**Selecting from crystals of space group P2_1/c that contain sulfur by formation energy**

The aim was to find, among 11 crystals of space group P2_1/c that contain sulfur, a crystal with a formation energy of -1.455 eV/atom within 0.050 eV/atom. Calculations used PET-OMAD-S in UPET, one candidate after another. We list below the mean nearest-neighbour distance of each candidate. The values come from earlier calculations.

\begin{tabular}{lr}
\hline
candidate & mean nearest-neighbour distance (Å) \\
\hline
PdSeS & 2.275 \\
ZrHfS4 & 2.495 \\
OsSbS & 2.415 \\
ZrS2 & 2.534 \\
BaSnS2 & 2.699 \\
MgBeS4 & 2.197 \\
Pt5S4 & 2.340 \\
Ca2ZrSnS6 & 2.582 \\
Na2Zn2S3 & 2.432 \\
TaInSe2S2 & 2.482 \\
RuSbS & 2.399 \\
\hline
\end{tabular}

The choice of candidates followed a trend from earlier results for crystals of space group P2_1/c that contain sulfur. In these, the formation energy mostly falls as the mean nearest-neighbour distance rises.

1. For Na2Zn2S3, the first candidate, the formation energy is -0.907 eV/atom.
2. The result exceeds the target. Ca2ZrSnS6, with its larger mean nearest-neighbour distance of 2.582 Å, gives -1.437 eV/atom.

It is therefore the crystal we were looking for. The search took two runs.